Matching a desired volume per atom within crystals that contain silver

To find which of 12 crystals that contain silver has a volume per atom of 25.107 Å³ within 0.600 Å³, calculations with r2SCAN+D3(BJ) in VASP 6.6.1 were carried out candidate by candidate.

The candidates are listed below together with their known mean atomic mass.

```
candidate    structure  mean atomic mass (u)
AgBiSe2            R3m                   119
AgF2              Pbca                    49
Li3AgCl4         Pm-3m                    34
NaAg2PS4         I-42m                    50
InAg3       Cu3Au type                   110
AgAuS2            C2/m                    92
CsAgO             Cmcm                    86
GaAgTeSe           R3m                    96
Cs2AgBiBr6       Fm-3m                   106
GaAgO2          P4/mmm                    52
LiAg2PS4         I-42m                    48
AgCl          P6_3/mmc                    72
```

For crystals that contain silver, earlier results indicate that the volume per atom is mostly larger where the mean atomic mass is higher. This was taken into account when the candidates were chosen.

For GaAgO2, the first candidate, the calculation gave 12.618 Å³.

As the value fell short of the target, Cs2AgBiBr6, whose mean atomic mass is higher at 106 u, was calculated next and gave 35.736 Å³.

A straight line through the last two results places the target at a mean atomic mass of about 81 u. Of the remaining candidates, CsAgO comes nearest (86 u), and it gave 29.384 Å³.

A straight line through the last two results indicates a mean atomic mass near 73 u. Among those left, AgCl (72 u) is nearest and gave 24.709 Å³.

The result matches the target of 25.107 Å³, and the search among the crystals was ended.